At what share of Sr replaced by Ba does the distance to the site's neighbours of SrAl2 (cubic Laves) reach 3.474 Å, within 0.002 Å? We answer this with PBE+D3 calculations in CP2K 2026.2. Only a fixed set of settings can be run: 0, 6.25, 12.5 and 25 %.

The first try is at 0 %, and it gives 3.439 Å. Since the first setting was at the end of the list and gave a value that is too low, the remaining settings all lie on one side. We take 6.25 %. The result is 3.469 Å. The value moved toward the target, but not all the way. The next setting is 12.5 %, further on. There we get 3.477 Å. Neither 6.25 % nor 12.5 % gives a result within the tolerance. These two settings sit next to each other, and 3.474 Å lies between what they give. So there is no setting left to try. The nearest result comes from 12.5 %: 3.477 Å. Joining the two results with a straight line gives about 10.2 % for the target.